**Tuning the mean nearest-neighbour distance of Cu (fcc) by thickness of a film with (111) faces**

This entry seeks the thickness of a film with (111) faces at which Cu (fcc) has a mean nearest-neighbour distance of 2.5248 Å. A deviation of 0.0030 Å is accepted. The runs use MEAM in LAMMPS. Only the settings 4.2, 8.4, 12.6 and 16.8 Å are available for runs.

The first run, at 16.8 Å, gives 2.5324 Å. The first setting tried was the outermost one available. The value it produced was too high. Only one direction is left open. The next run uses 12.6 Å and returns 2.5250 Å. The result matches the target of 2.5248 Å within the tolerance. The search stops after two runs.